## Finding the biaxial strain in the (001) plane at which Si3N4 (I-43d) reaches a set band gap

At which biaxial strain in the (001) plane does the band gap of Si3N4 (I-43d) reach 3.65 eV, within 0.01 eV? We answer this with PBEsol calculations in SIESTA. The settings available for the runs are 0, +1, +2 and +3 %, and no others.

The search opens with a run at 0 %, which gives 3.85 eV. The value from the first run, made at the extreme setting, is too high. With only one direction left, we take +1 % next. The result is 3.75 eV.

The linear estimate from the last two runs puts the target near +2.0 %. We run at +2 %, the closest setting available, and get 3.65 eV. The value lies within the tolerance of the target, so no further runs are needed.